## Controlling the density of states near the Fermi level of V3Sn (Pm-3n) through the share of V replaced by Mo

To locate the share of V replaced by Mo giving a density of states near the Fermi level of 1.264 states/eV per atom (within 0.010 states/eV per atom) for V3Sn (Pm-3n), a series of PBEsol calculations was run in the unnamed code. The grid of settings comprised 0, 4.17, 8.33 and 16.67 % only.

The first run, at 0 %, gave 1.377 states/eV per atom. The starting run was made at the end of the available range, and its value was too high. Only settings on one side were left, and 8.33 % was tried next. It gave 1.263 states/eV per atom. The result met the target of 1.264 states/eV per atom within the tolerance, so no further runs were made. Between the runs, interpolation gave about 8.26 % as the setting for exactly 1.264 states/eV per atom.